Calculations with PBEsol+SOC in GPAW 26.7.0 determine the minimum direct gap of 8 crystals that contain oxygen, one at a time, until one comes to 0.5 eV, within 0.1 eV. Before these calculations, all structures had been relaxed with r2SCAN. The candidates and their known mean atomic masses are:

<table>
<tr><th>candidate</th><th>structure</th><th>mean atomic mass (u)</th></tr>
<tr><td>K3IO</td><td>Pm-3m</td><td>52.0</td></tr>
<tr><td>LiNbO3</td><td>cubic perovskite</td><td>29.6</td></tr>
<tr><td>NaNbO3</td><td>cubic perovskite</td><td>32.8</td></tr>
<tr><td>KAs4ClO6</td><td>P6/mmm</td><td>39.2</td></tr>
<tr><td>AgNbO3</td><td>cubic perovskite</td><td>49.8</td></tr>
<tr><td>GaCuO2</td><td>P6_3/mmc</td><td>41.3</td></tr>
<tr><td>ScAl2GaO6</td><td>P-3m1</td><td>26.5</td></tr>
<tr><td>K3AuO</td><td>Pm-3m</td><td>66.1</td></tr>
</table>

Earlier data on crystals that contain oxygen show that the minimum direct gap is mostly smaller where the mean atomic mass is higher. This holds for crystals that contain oxygen and directs the search.

1. A first calculation for ScAl2GaO6 yields 3.4 eV.
2. With the value too high, the next candidate is K3AuO, with a higher mean atomic mass (66.1 u). It yields 0.5 eV.

This crystal satisfies the target, and no further candidates are needed.